Using MACE-MPA-0+D3(BJ) in MACE 0.3.16, we went through 16 crystals of space group R3m that contain antimony one candidate at a time, looking for one with a maximum zone-centre phonon frequency without LO shift of 128 cm⁻¹, within 10 cm⁻¹. Earlier calculations give the bulk modulus for every candidate, as summarised in the following table.

| candidate | bulk modulus (GPa) |
|---|---|
| In5Sb2AsP2 | 53 |
| Al5SbAs2P2 | 87 |
| BiSbTeSe2 | 37 |
| Sb2Te2S | 47 |
| ScSb3Te5S | 36 |
| InCdSbS | 48 |
| Ga5SbAs2P2 | 72 |
| InSbSe3 | 38 |
| In5Sb2As3 | 49 |
| In5SbAs2P2 | 58 |
| Al2Ga2InSb5 | 53 |
| BiSb3Te3Se3 | 34 |
| Bi3Sb5 | 30 |
| CuSiSbS | 63 |
| Al4GaSb4P | 64 |
| Al2SbAs | 70 |

In earlier results for crystals of space group R3m that contain antimony, candidates with a higher bulk modulus mostly also had a higher maximum zone-centre phonon frequency without LO shift, so we let the bulk modulus steer the search.

We begin with Al2Ga2InSb5, whose maximum zone-centre phonon frequency without LO shift comes out at 300 cm⁻¹.

This is too high, so we turn to a crystal with a lower bulk modulus: BiSb3Te3Se3, whose bulk modulus is 34 GPa. It gives 186 cm⁻¹.

The result exceeds the target, which points to a lower bulk modulus. We therefore take Bi3Sb5 (30 GPa) and obtain 133 cm⁻¹.

This is within the tolerance of the target value, so this crystal is the one we were looking for, found after three runs.